Our goal: tune the biaxial strain in the (0001) plane until the in-plane stress of InSe (P6_3/mmc) comes to -0.889 GPa, to within 0.200 GPa. Each run is an r2SCAN+D3(BJ) calculation done in VASP. Keep in mind that runs are possible only at -2, -1, +1 and +2 %, and at no other setting.

At +2 %, our first calculation comes out at 1.570 GPa. Here the physics tells us where to go: more stretching needs more tensile stress. Our value is too high, so we step to +1 % and get 0.815 GPa. If we draw a straight line through the last two points, it hits the target near -1.3 %. So we run at -1 %, the closest available setting, and get -0.889 GPa. Close enough, so no further runs are needed.